**Finding the pressure that gives Mg (hcp) the wanted density**

At which pressure does the density of Mg (hcp) reach 1.79 g/cm³, within 0.01 g/cm³? I ran MEAM calculations in LAMMPS to find out. For this check, the available settings are 0, 0.5, 1 and 2 GPa, so the answer has to come from one of those.

Run 1 at 0 GPa comes out at 1.74 g/cm³. The value so far is too low. Since pressure raises the density, the next run goes to 0.5 GPa, which gives 1.76 g/cm³. Drawing a straight line through the last two results puts the target near 1.25 GPa. I ran the nearest setting, 1 GPa, and got 1.79 g/cm³. That meets the target of 1.79 g/cm³ within the tolerance. The search is finished.